Maximum zone-centre phonon frequency without LO shift of Cs2SnI6 (Fm-3m) as a function of biaxial strain in the (001) plane

The task is to determine the biaxial strain in the (001) plane at which the maximum zone-centre phonon frequency without LO shift of Cs2SnI6 (Fm-3m) reaches 166 cm⁻¹, within 1 cm⁻¹. This is addressed by calculations with PET-MAD-S 1.6+D3(BJ) in UPET. Only the following settings can be evaluated: -3, -2, -1 and 0 %.

The search begins at 0 %, which gives 161 cm⁻¹. The first run, at the extreme setting, fell short of the target. The search is thus confined to one side, and the next run, at -2 %, gives 166 cm⁻¹. This satisfies the tolerance, and the search is concluded.